The task is to find the biaxial strain in the (001) plane that gives ZrHf2Ti2N5 (I4/mmm) a volume per atom of 10.840 Å³ within 0.020 Å³. Each run is a PET-OMat-S calculation in UPET. The set of possible settings is fixed: -1.5, -0.75, 0, +0.75 and +1.5 %.

I started at +1.5 %, which gives 11.322 Å³. So far the value is too high. The next setting follows from the fact that stretching a crystal usually gives it more volume, which points to +0.75 %. Its result is 11.199 Å³. The straight line through the two most recent points crosses the target at about −1.44 %. Running at −1.5 %, the nearest option, gives 10.844 Å³. That is within the tolerance, so the search stops here.